Among 13 crystals of three elements, which one reaches a volume per atom of 22.24 Å³, within 0.70 Å³? Calculations with BLYP in VASP 6.6.1 go through them one at a time.

Already known for all candidates is the mean atomic mass, listed below.

| candidate | structure | mean atomic mass (u) |
|---|---|---|
| SrMn2P2 | P-3m1 | 51.89 |
| Ga2CoS4 | I-4 | 46.66 |
| Sr3SnO | Pm-3m | 79.51 |
| KNbO3 | cubic perovskite | 36.00 |
| Li2RuN2 | P-3m1 | 28.59 |
| Ti3AlC | Pm-3m | 36.52 |
| BPO4 | I-4 | 17.63 |
| Ca2MgN2 | C2/m | 26.49 |
| NaBe2Se2 | P-6m2 | 39.79 |
| SrVO3 | cubic perovskite | 37.31 |
| Ca3AsP | Pm-3m | 45.23 |
| KFeF3 | cubic perovskite | 30.39 |
| RbNiCl3 | P6_3/mmc | 50.10 |

Earlier results for crystals of three elements show that those with a higher mean atomic mass mostly have a larger volume per atom, which helps guide the choice.

The search opens with NaBe2Se2, and the result is 19.51 Å³.

That is too low, so a crystal with a higher mean atomic mass is next: Ga2CoS4, whose mean atomic mass is 46.66 u. It gives 22.53 Å³.

This crystal meets the target, so the search is done.